### Finding a crystal with a given mean nearest-neighbour distance among crystals that contain arsenic

There are 9 crystals that contain arsenic to choose from. The aim is a mean nearest-neighbour distance of 2.55 Å, within 0.03 Å. Candidates are calculated one after the other with PBE+D3(BJ) in GPAW. Below, the candidates appear with their known mean atomic mass.

| candidate | structure | mean atomic mass (u) |
|---|---|---|
| Ga5InAs6 | P3m1 | 76 |
| As2Te2S | R3m | 87 |
| PdAs2 | I4/mmm | 85 |
| B2AsN | Pmm2 | 28 |
| AlBAsN | P-6m2 | 32 |
| As2Te2S | C2/m | 87 |
| AsHS3 | R-3 | 34 |
| GaIn2As3 | I-4m2 | 87 |
| SrGeAs2 | P3m1 | 78 |

Earlier results for crystals that contain arsenic show a pattern. Those with a higher mean atomic mass mostly have a larger mean nearest-neighbour distance. This guides the choice of candidates.

1. We begin with B2AsN. The result is 1.58 Å.
2. The value is too low. A higher mean atomic mass is called for, so As2Te2S (R3m) comes next (87 u). The result is 2.73 Å.
3. On a linear estimate, the target corresponds to a mean atomic mass of about 78 u. The nearest remaining candidate is SrGeAs2, with a mean atomic mass of 78 u. It yields 2.54 Å.

With 2.54 Å for SrGeAs2, the target is met. The search is finished after three runs.